This section searches 12 crystals that contain calcium for one whose formation energy is -2.16 eV/atom, within 0.10 eV/atom. Each candidate is calculated in turn with PBE in VASP.

Earlier calculations give the following mean nearest-neighbour distance for each of the candidates.

| candidate | structure | mean nearest-neighbour distance (Å) |
|---|---|---|
| SrCa | P4/mmm | 4.0731 |
| CaZnCd2O4 | P-42m | 2.1044 |
| Ca2NbRuO6 | P4/mmm | 2.1060 |
| Ba2CaSn3O9 | Amm2 | 2.2119 |
| CaAg3 | Cu3Au type | 3.1113 |
| CaHfO2F2 | R3m | 2.1653 |
| BaCaF4 | R-3m | 2.4474 |
| Ca2NbBiO6 | P4/mmm | 2.2209 |
| CaAl2Si2 | P-3m1 | 2.6203 |
| BaCaAs | I4/mmm | 3.0653 |
| CaY4CdSe8 | F-43m | 2.7888 |
| SrCaTi2O6 | I-42m | 2.0834 |

Earlier results for crystals that contain calcium show that those with a larger mean nearest-neighbour distance mostly have a higher formation energy. This guides the choice of the next candidate. The search starts with CaY4CdSe8, which gives a formation energy of -1.71 eV/atom. The result lies above the target. The next candidate therefore has a smaller mean nearest-neighbour distance: CaAl2Si2, at 2.6203 Å, which gives -0.30 eV/atom. The rule of thumb does not hold for CaAl2Si2, whose result moved away from the target. Other factors besides the mean nearest-neighbour distance play a part, and the search goes on. With the value too high, a candidate with a smaller mean nearest-neighbour distance follows. SrCaTi2O6, whose mean nearest-neighbour distance is 2.0834 Å, gives -3.15 eV/atom. The last two results, joined by a straight line, point to a mean nearest-neighbour distance of about 2.2699 Å. Running Ca2NbBiO6 (2.2209 Å), the nearest remaining, gives -2.13 eV/atom. This crystal is the one that was looked for, and the search ends after four runs.